The biaxial strain in the (001) plane is sought at which the strain normal to the plane of AlGa2In3Sb6 (Cm) comes to 1.014 %, within 0.100 %. The strain normal to the plane is calculated with MACE-MPA-0+D3(BJ) in MACE. Runs can be made only at -1.5, -0.75, +0.75 and +1.5 %.

First result, at +1.5 %, is -0.951 %. It is known that a crystal that is stretched in a plane usually gets thinner across it. With the value too low, the search moves to -0.75 %, which gives 0.491 %.

Estimate (straight line, last two runs): -1.57 %. Available setting closest to it: -1.5 %, with 0.997 %. That meets the target of 1.014 % within the tolerance, so no further run is needed.